This memo tracks a search on MgO (rock salt). The shear strain ε_xy is varied until the band gap is 4.35 eV within 0.01 eV. All runs use PBE in the unnamed plane-wave code. Results can be obtained only for 0, +0.29, +0.57, +0.86, +1.14, +1.43 and +1.71 %.

At 0 %, the first calculation gives 4.46 eV. Run one was made at an extreme setting and came out too high. That leaves settings on one side only. +0.57 % is next, with a result of 4.42 eV. The change helped but fell short. A run further out, at +1.14 %, gives 4.37 eV. By a straight line through the last two results, the target lies at about +1.37 %. Closest setting: +1.43 %. It gives 4.35 eV. This is within the tolerance. The search ends after four runs.

All runs are listed below in the order they were made.

```
strain (%)  band gap (eV)
0                    4.46
0.57                 4.42
1.14                 4.37
1.43                 4.35
```